Which strain along [010] under uniaxial stress gives the wanted uniaxial stress for Al4GaP5 (Imm2)

Target: a uniaxial stress of 0.668 GPa for Al4GaP5 (Imm2), within 0.100 GPa. The setting to vary is the strain along [010] under uniaxial stress. All runs use r2SCAN in the unnamed plane-wave code. Only -1, -0.5, +0.5 and +1 % can be used. Other settings are not available for runs.

The opening run uses +1 %. It yields 1.385 GPa.

So far the result is too high. Since more stretching needs more tensile stress, the search moves to +0.5 %. That run gives 0.715 GPa. The target is met. The search ends here, after two runs.